Selecting from crystals that contain silver by Young's modulus

Among 12 crystals that contain silver, we look for a Young's modulus of 111.0 GPa within 4.0 GPa, computing each candidate with PBEsol in SIESTA 5.4.2.

The following table gives the formation energy of the candidates, as obtained in earlier calculations.

```
candidate,structure,formation energy (eV/atom)
NaAgF3,cubic perovskite,-1.73
TiAlAg,P3m1,-0.08
AlCuAg,P3m1,-0.03
Ag2I3,R-3c,-0.38
AlCuAg,Imm2,-0.13
LiCuAg,Imma,0.01
CaCdAg4I2N2,I4/mmm,-0.14
CuAg,P4/mmm,0.12
AgPt3,Cu3Au type,0.03
Hf2CdAg,P4mm,-0.14
AlNiCuAg,F-43m,-0.14
ScAgS2,P3m1,-1.37
```

Earlier results for crystals that contain silver show that those with a higher formation energy mostly have a higher Young's modulus. This guides the choice of the next candidate.

We begin with CuAg and find 123.9 GPa. Too high. Next comes TiAlAg, with a lower formation energy of −0.08 eV/atom. We obtain 94.2 GPa. A straight line through the last two results puts the target at a formation energy of about 0.03 eV/atom. Among the remaining candidates AgPt3 comes nearest (0.03 eV/atom), and it gives 189.4 GPa. To lower the result, we pick AlCuAg (P3m1), whose formation energy is lower at −0.03 eV/atom. The calculation gives 113.5 GPa. This crystal is the one the search looks for, and the search ends after four runs.